### Screening crystals of three elements for a target band gap

The aim is to find, among 15 crystals of three elements, one with a band gap of 1.71 eV within 0.09 eV. Candidates are calculated one by one using PBE+D4 in CP2K 2026.2. These calculations start from structures that had already been relaxed with PBE.

The table below gives the known mean atomic mass of every candidate.

| candidate | structure | mean atomic mass (u) |
|---|---|---|
| K5AgS3 | P-62m | 44 |
| NaLiS2 | P3m1 | 24 |
| Zn7CdTe8 | R3m | 99 |
| SrMgCl4 | P4/mmm | 42 |
| Cu7AgO4 | C2/m | 51 |
| Al2GaAs3 | Cm | 58 |
| AlGa4P5 | Imm2 | 46 |
| BaCd2Sb2 | P-3m1 | 121 |
| GaInO3 | R32 | 47 |
| Zn4CdS5 | I-4m2 | 53 |
| GaIn2N3 | P3m1 | 57 |
| Ga4SeS5 | P1 | 52 |
| Ag2HN | R3m | 58 |
| Na2CuF4 | P2_1/c | 27 |
| Al2CS | R3m | 25 |

For crystals of three elements, earlier calculations indicate that a smaller band gap mostly accompanies a higher mean atomic mass. The candidates are ranked accordingly.

For the first candidate, Al2GaAs3, the result is 1.06 eV. The last result is short of the target, so the search moves to SrMgCl4, which has a lower mean atomic mass (42 u). It returns 3.09 eV. From the last two results, a linear estimate places the target at about 53 u in mean atomic mass. Among those left, Zn4CdS5 is nearest, with 53 u, and returns 1.66 eV. With this result inside the tolerance, the crystal sought has been found.